Among 9 crystals of space group P3m1 that contain nitrogen, one with a mean nearest-neighbour distance of 1.9588 Å within 0.0100 Å is searched for. Each candidate is calculated in turn with LDA using CP2K. Known values of the mean atomic mass for all candidates are as follows.

<table>
<tr><th>candidate</th><th>mean atomic mass (u)</th></tr>
<tr><td>YGa5N6</td><td>43</td></tr>
<tr><td>Al3SbAsN</td><td>49</td></tr>
<tr><td>AlIn3PN3</td><td>56</td></tr>
<tr><td>Ga3P2N</td><td>48</td></tr>
<tr><td>ZrCr2MoN4</td><td>43</td></tr>
<tr><td>Ga3In3As2N4</td><td>63</td></tr>
<tr><td>ZrMoCN</td><td>53</td></tr>
<tr><td>ScGa5N6</td><td>40</td></tr>
<tr><td>Ga4SbN3</td><td>55</td></tr>
</table>

Earlier results for crystals of space group P3m1 that contain nitrogen show that those with a higher mean atomic mass mostly have a larger mean nearest-neighbour distance. This is used to guide the choice of candidates.

1. The search starts with Ga3P2N, for which 2.1419 Å is obtained.
2. This is too high, so a crystal with a lower mean atomic mass is taken next: ScGa5N6, with 40 u. It gives 1.9520 Å.

The crystal sought is thus identified after two runs.